Finding the biaxial strain in the (11-20) plane at which Ir3RuO8 (R-3) has a desired density

To establish the biaxial strain in the (11-20) plane at which the density of Ir3RuO8 (R-3) equaled 10.904 g/cm³ to within 0.020 g/cm³, a series of PBE calculations was run in CP2K 2026.2. Only the settings 0, +1, +2 and +3 % were available for the calculations.

The first run, at +1 %, gave 11.174 g/cm³.

The next step followed from the fact that stretching a crystal usually lowers its density. Given that the value so far was too high, +3 % was evaluated and produced 10.899 g/cm³. The target of 10.904 g/cm³ was thus met within the tolerance, and no further runs were made.